This section describes a search for the strain along [001] under uniaxial stress that brings the mean nearest-neighbour distance of TiO2 (P4_2/mnm) to 1.9404 Å, within 0.0009 Å. All runs use PBE in the unnamed code. Calculations are available only at the following settings: -2.4, -1.6, -0.8 and 0 %.

The search begins at 0 %, where the result is 1.9580 Å. The present value is too high. As stretching a crystal usually moves its atoms apart, the appropriate next setting is −1.6 %. The calculation at this setting gives 1.9458 Å. The straight line through the two latest results crosses the target at about −2.31 %. Accordingly, the next run is made at −2.4 %, the closest available setting. It gives 1.9400 Å. This is sufficiently close to 1.9404 Å, and the search concludes at this point.

All runs discussed in this section are collected in the following table, ordered as they were made.

```
strain (%)  mean nearest-neighbour distance (Å)
0                                        1.9580
−1.6                                     1.9458
−2.4                                     1.9400
```